At which biaxial strain in the (010) plane does the mean nearest-neighbour distance of CoNiSiGe (Pmm2) come to 2.354 Å, within 0.004 Å? We answer this with PBEsol calculations in Quantum ESPRESSO 7.5. Runs are available at -2.4, -1.2, 0, +1.2 and +2.4 % and at no other setting.

We start at +1.2 % and obtain 2.368 Å.
The value so far is too high. Since stretching a crystal usually moves its atoms apart, the search moves to 0 %, which gives 2.351 Å.
The value is close enough to the target, so the search concludes after two runs.
From an interpolation between the runs, we estimate that +0.21 % gives exactly 2.354 Å.